### Crystals of four elements: screening by mean nearest-neighbour distance

The question considered here is which of 13 crystals of four elements has a mean nearest-neighbour distance of 2.96 Å, within 0.02 Å. The mean nearest-neighbour distance is calculated for one candidate at a time with PBE+D3(BJ) in GPAW.

The candidates, together with their known mean atomic mass, are as follows:

| candidate | structure | mean atomic mass (u) |
|---|---|---|
| ZrHfTe2Se2 | Cm | 114 |
| Nb2Pt3Se9S | P3m1 | 101 |
| TaSbP2Cl2 | P-6m2 | 73 |
| Ti2Mo2SeS7 | P3m1 | 49 |
| HfSnSe3S | P3m1 | 94 |
| GaInSeS | P3m1 | 74 |
| Hf2TeSeS2 | Pm | 105 |
| GaSbTe2S | R3m | 96 |
| Cu2WSe2S2 | Cmm2 | 76 |
| Mo4Te2SeS5 | P3m1 | 73 |
| Bi5AsTe3Se3 | P3m1 | 145 |
| LaCuBi2Se5 | P3m1 | 113 |
| Bi4Te4SeS | C2/m | 146 |

The selection is guided by a trend found earlier for crystals of four elements: those with a higher mean atomic mass tend to have a larger mean nearest-neighbour distance. The search begins with Cu2WSe2S2. Its mean nearest-neighbour distance is calculated to be 2.30 Å. Since the value is too low, Bi4Te4SeS is calculated next, its mean atomic mass (146 u) being higher. The result is 3.03 Å. A straight line through the last two results places the target at a mean atomic mass of about 139 u. Of the remaining candidates, Bi5AsTe3Se3 comes nearest (145 u), and it gives 2.96 Å. Since this result is within the tolerance, the crystal in question is the one looked for.